For MnGa2O4 (spinel), the uniaxial stress is to be brought to -4.69 GPa, within 0.50 GPa, by choice of strain along [110] under uniaxial stress. Each run is a calculation with MACE-MPA-0+D3(BJ) in MACE. Admissible settings: -3, -1.5, +1.5 and +3 %. No intermediate values can be computed.

Starting at -1.5 % gives -2.44 GPa. The value so far is too high. Since more stretching needs more tensile stress, the next run uses -3 %. It gives -5.03 GPa. This meets the target -4.69 GPa within the tolerance. The search ends, having taken two runs.